**Finding the shear strain between [110] and [001] for a target mean nearest-neighbour distance in NbRu (P4/mmm)**

The goal is the shear strain between [110] and [001] at which NbRu (P4/mmm) has a mean nearest-neighbour distance of 2.6930 Å, to within 0.0020 Å. Runs use PBEsol in Quantum ESPRESSO. Runs are only possible at the settings 0, +1.2, +2.4 and +3.6 %.

At 0 %, the calculation gives 2.7252 Å.
+1.2 % is tried next and gives 2.7093 Å. It was the only direction left, because the first run used an extreme setting and its value was too high.
From a linear estimate the target lies at about +2.4 %. Running at the nearest setting, +2.4 %, yields 2.6934 Å.
This meets the target of 2.6930 Å within tolerance, and the search ends after three runs in total.

The table below lists all runs described above, in the order in which they were made.

| strain (%) | mean nearest-neighbour distance (Å) |
|---|---|
| 0 | 2.7252 |
| 1.2 | 2.7093 |
| 2.4 | 2.6934 |